Which of the crystals that contain tin has the required minimum direct gap?

Which of 12 crystals that contain tin has a minimum direct gap of 0.79 eV, to within 0.07 eV? The minimum direct gap is calculated with r2SCAN in GPAW 26.7.0, one candidate at a time. It should be borne in mind that the atomic positions and cell shapes come from a prior relaxation with rev-vdW-DF2.

The known mean atomic masses of the candidates are these.

| candidate | structure | mean atomic mass (u) |
|---|---|---|
| GeSnTeSe | Pmc2_1 | 99 |
| SnSe | Cmcm | 99 |
| CdSnSeS | R3m | 86 |
| SnO | Pmn2_1 | 67 |
| Sn3Se5S | P3m1 | 87 |
| GeSnO2 | Cmc2_1 | 56 |
| PbSnS2 | P4mm | 98 |
| Ge5Sn3Se5S3 | Pm | 76 |
| CdSn3O4 | Cm | 67 |
| Ge3SnTeSe3 | Pm | 88 |
| ZnSnSeS | P-6m2 | 74 |
| SnS | Cmcm | 75 |

We are guided by earlier results for crystals that contain tin: within this group, a higher mean atomic mass mostly goes with a smaller minimum direct gap.

We begin with GeSnTeSe, and its minimum direct gap is found to be 0.69 eV. The result is below the target. The next candidate should have a lower mean atomic mass, and PbSnS2, at 98 u, gives 0.79 eV. This is the crystal we were looking for, so the search ends here.